# The density of AlAs (zinc blende) as a function of share of As replaced by P

Using rev-vdW-DF2 in CP2K, we looked for the share of As replaced by P at which the density of AlAs (zinc blende) comes to 2.7 g/cm³, allowing a deviation of 0.1 g/cm³. The available runs are restricted to 0, 25, 50, 75 and 100 %, and intermediate settings were not computed.

A first calculation at 25 % yields 3.3 g/cm³. The value is above the target, but a single run gives no direction, so we tried 0 % next and obtained 3.6 g/cm³. The last two runs, joined by a straight line, suggest roughly 75 %, and the nearest setting we could use, 75 %, yields 2.7 g/cm³. This is within the tolerance, which ends the search after three runs.